# Control of the pressure of AuW (zinc blende) through the volume per atom

At what volume per atom does the pressure of AuW (zinc blende) come to 30.0 GPa, within 0.4 GPa? Calculations with r2SCAN in VASP 6.6.1 provide the answer. Only a fixed set of settings could be run, namely 20.686, 20.751, 22.591 and 24.622 Å³.

I began at 24.622 Å³, which gave -2.9 GPa. The last result was too low, and because a smaller volume means a higher pressure, the following run used 20.751 Å³. It returned 30.2 GPa. Since this value lies within the tolerance, no further runs were needed, and the search took two runs in total.